Question: at what biaxial strain in its plane is the electron affinity of TlBr (single layer) equal to 2.495 eV, within 0.006 eV? Method: PBE calculations with Quantum ESPRESSO 7.5. The choice is limited to 0, +0.8, +1.6 and +3.2 %, the only settings at which runs can be made.

Start with 0 %: the result is 2.422 eV. The first result, taken at an end of the range, was too low. That leaves settings on one side only, so we go on with +0.8 %, which yields 2.462 eV. From the last two runs, a linear estimate puts the target at about +1.46 %. At +1.6 %, the nearest available setting, the result is 2.493 eV. That is close enough to 2.495 eV, so we stop.

All runs described so far are collected in the following table in the order of calculation.

| strain (%) | electron affinity (eV) |
|---|---|
| 0 | 2.422 |
| 0.8 | 2.462 |
| 1.6 | 2.493 |